For Hf2CN (P4/mmm), the biaxial strain in the (100) plane was sought at which the mean nearest-neighbour distance equalled 2.314 Å to within 0.001 Å. The mean nearest-neighbour distance was calculated with PBE using VASP 6.6.1. Runs were possible only at the following settings: 0, +1, +2 and +3 %.

A first calculation was carried out at 0 % and gave 2.295 Å. The current value was too low, and because stretching a crystal usually moves its atoms apart, the search turned to the side this implied. At +1 % the result was 2.302 Å. A linear estimate from the last two runs placed the target near +2.7 %. The run was made at the closest available setting, +3 %, and gave 2.314 Å. The value was within the tolerance, so the search concluded after three runs.